Among 13 crystals that contain hydrogen, one with a volume per atom of 29.2 Å³, within 0.9 Å³, was sought by calculating candidates in sequence with VASP and PBE.

The following table gives the known mean atomic mass for every candidate.

| candidate | mean atomic mass (u) |
|---|---|
| Sn3H (Im-3m) | 89 |
| PrRh3H (P6/mmm) | 90 |
| La4H (Im-3m) | 111 |
| Li2H (P6_3/mmc) | 5 |
| DyGaH4 (P6/mmm) | 39 |
| DyGaH4 (F-43m) | 39 |
| CsH (CsCl type) | 67 |
| MnH4 (P-6m2) | 12 |
| CaLuH5 (P4/mmm) | 31 |
| Ta2H3 (P4/mmm) | 73 |
| GaH (Cmcm) | 35 |
| TiH6 (Fm-3m) | 8 |
| Ca3H2 (Pm-3m) | 24 |

For crystals that contain hydrogen, earlier results indicate that the volume per atom is mostly larger where the mean atomic mass is higher. I chose the candidates accordingly.

I began with GaH, which gave 12.3 Å³. This is too low, so I turned to a crystal with a higher mean atomic mass: La4H, whose mean atomic mass is 111 u. It gave 28.6 Å³. This crystal is the one that was sought, and the search ended after two runs.